Finding the biaxial strain in the (001) plane at which HfO2 (P2_1/c) reaches a chosen band gap

The task is to find the biaxial strain in the (001) plane at which HfO2 (P2_1/c) has a band gap of 5.779 eV, allowing a deviation of 0.010 eV. To do so, we perform calculations with HSE06@PBE in GPAW 26.7.0. All structures had been relaxed beforehand, using PBEsol. Only the settings -3, -1.5, 0, +1.5 and +3 % are available for the calculations.

To begin with, we try 0 %, and the result is 5.869 eV. So far the result is too high. To find out which direction lowers it, we try -1.5 % and obtain 5.913 eV. A linear estimate from the last two runs places the target near +3.1 %. The closest setting we can use is +3 %, and there the result is 5.781 eV. With this result the target is met within the tolerance. In total the search required three runs.